The question is which of 14 crystals that contain iodine reaches a formation energy of -1.0100 eV/atom, to within 0.0600 eV/atom. Each candidate is calculated in turn using PBE in the unnamed plane-wave code. The table below lists the volume per atom of every candidate, taken from earlier calculations.

```
candidate            volume per atom (Å³)
Na3SI (R3m)                        30.185
Sr2CuI2Cl4 (I4/mmm)                34.876
Cs2RbI3 (I4/mmm)                   58.056
Ba2NaTlI6 (P4/mmm)                 60.657
InPbI3 (Cmcm)                      42.982
NaI3O8 (P-4)                       17.199
K3SI (R3)                          44.275
SnP2H5CI3 (Amm2)                   27.261
Hf2Sn2PI (P4mm)                    22.823
PbP2H5CI3 (Amm2)                   25.913
Rb2HfI5Cl (I4mm)                   44.345
K2CaIN (P4/mmm)                    31.480
SnAs2H5CI3 (Amm2)                  29.697
Tl2SnPbI6 (P4/mmm)                 49.908
```

For crystals that contain iodine, earlier results show that a larger volume per atom mostly goes with a lower formation energy, and the choice of candidates followed this trend.

SnP2H5CI3 is calculated first, with a result of 0.0091 eV/atom. The result is above the target, so we choose a crystal with a larger volume per atom, namely Rb2HfI5Cl (44.345 Å³). It gives -1.4546 eV/atom. The last two results give a linear estimate of about 39.156 Å³ for the volume per atom. Among the candidates left, InPbI3 is closest with 42.982 Å³, and its result is -0.7024 eV/atom. Since the value is too high, the next candidate is K3SI, with a larger volume per atom of 44.275 Å³. Its result is -1.2248 eV/atom. From the results so far and the rule that guided the search, the wanted crystal should have a volume per atom between 42.982 Å³ and 44.275 Å³. None of the untried candidates lies in this range. The closest result was that of K3SI, with -1.2248 eV/atom.